Among 10 crystals of space group Fm-3m that contain nickel, I search for an elastic constant C11 of 275.07 GPa within 5.00 GPa, using PET-OMat-S in UPET for one candidate after another.

I list below the volume per atom of each candidate, as known from earlier calculations.

| candidate | volume per atom (Å³) |
|---|---|
| MnNi6Pt | 11.74 |
| FeNi6Pt | 11.62 |
| NiMoPb2O6 | 12.82 |
| NiCu6Pt | 12.23 |
| ZrNiF6 | 16.48 |
| TiNiF6 | 14.81 |
| HfNiF6 | 16.24 |
| LaNi2PbS6 | 18.98 |
| Ni3Ag | 12.51 |
| CoNi7 | 10.77 |

Earlier results for crystals of space group Fm-3m that contain nickel show that those with a larger volume per atom mostly have a lower elastic constant C11. I used this to choose among the candidates.

1. Starting with NiMoPb2O6, I obtain an elastic constant C11 of 203.17 GPa.
2. The result is too low. I move to a smaller volume per atom and try CoNi7 (10.77 Å³), which gives 272.51 GPa.

With this result, the search is complete. This is the crystal I was after.